To find the biaxial strain in the (001) plane that gives Cu2ZnSnSe4 (I-42m) a density of 5.800 g/cm³ (within 0.007 g/cm³), I ran VASP with PBEsol at several settings. Keep in mind that the settings are limited to -1.6, -0.8, 0, +0.8 and +1.6 %.

The first run, at 0 %, gave 5.730 g/cm³. We are too low at this point. It is known that stretching a crystal usually lowers its density. That points to -1.6 %, which gives 5.800 g/cm³. This lies within the tolerance of the target. The search took two runs.